The aim here is to find the strain along [0001] under uniaxial stress at which the transverse strain of Y2SeO2 (P-3m1) reaches -0.539 % within 0.060 %, using SevenNet-l3i5 calculations in SevenNet 0.13.0. Runs are available at -2, -1, +1 and +2 % and at no other settings, which means the setting in question can only be one of these.

The search begins at -2 %, where the result is 0.592 %.

It is known that a crystal that is stretched in one direction usually shrinks across it. With the current value too high, this pointed the search toward +1 %, and the run there gave -0.280 %.

A straight line through the last two runs reaches the target at about +1.9 %, so the nearest available setting, +2 %, is taken next and gives -0.551 %.

Since the value is within the tolerance, the search ends at this run, having used three runs in total.